Searching crystals that contain lithium for a wanted maximum zone-centre phonon frequency without LO shift

We looked for a crystal among 11 crystals that contain lithium whose maximum zone-centre phonon frequency without LO shift is 408.4 cm⁻¹, within 20.0 cm⁻¹, calculating one candidate at a time using PBEsol in VASP 6.6.1. The table lists the bulk modulus of the candidates, as obtained in earlier calculations.

```
candidate             bulk modulus (GPa)
LiCoO2 (R-3m)                        161
LiTaO3 (R3c)                         132
LiInS2 (P3m1)                         37
LiLaCdSb2 (Pmmm)                      53
LiInSe2 (R-3m)                        45
LiInC (half-Heusler)                 101
LiAlTe2 (I-42d)                       30
KLiSe (P4/nmm)                        26
LiScO2 (R-3m)                        115
LiInTe2 (I-42d)                       26
LiCu3O2 (R-3m)                        96
```

Earlier data on crystals that contain lithium point the way here. Those with a higher bulk modulus mostly show a higher maximum zone-centre phonon frequency without LO shift.

1. A first calculation for LiScO2 yields a maximum zone-centre phonon frequency without LO shift of 811.1 cm⁻¹.
2. That is too high, so a crystal with a lower bulk modulus comes next: KLiSe, with a bulk modulus of 26 GPa. It gives 370.2 cm⁻¹.
3. A straight line through the last two results puts the target at a bulk modulus of about 34 GPa. Of the crystals left, LiInS2 comes nearest (37 GPa), and it gives 420.5 cm⁻¹.

That settles it. This crystal is the one looked for, after three runs in total.